Goal: a volume per atom of 29.36 Å³, within 0.70 Å³, among 11 crystals that contain indium. One candidate per run, calculated with LDA in SIESTA 5.4.2. Candidates and their known mean atomic mass:

| candidate | mean atomic mass (u) |
|---|---|
| In3As2P (C222) | 87.55 |
| InAlN2 (Pmn2_1) | 42.45 |
| InP (NiAs type) | 72.90 |
| YSc2InN4 (P2/m) | 43.71 |
| In3As2P (C222_1) | 87.55 |
| GaInTe5 (I-4) | 117.51 |
| GaInTeSe (P-3m1) | 97.78 |
| Ba3In2O5F2 (I4/mmm) | 63.30 |
| Ti2In (I4/mmm) | 70.18 |
| GaInSb2 (R3m) | 107.02 |
| Sr2NbInO6 (Fm-3m) | 47.90 |

Among crystals that contain indium, earlier results show that a higher mean atomic mass mostly goes with a larger volume per atom. This guides the choice of candidates.

The first candidate is GaInSb2, with a volume per atom of 31.11 Å³. Since the value is too high, the next candidate is GaInTeSe, whose mean atomic mass is lower (97.78 u). Result: 29.00 Å³. With this crystal the target 29.36 Å³ is met, and the search ends after two runs.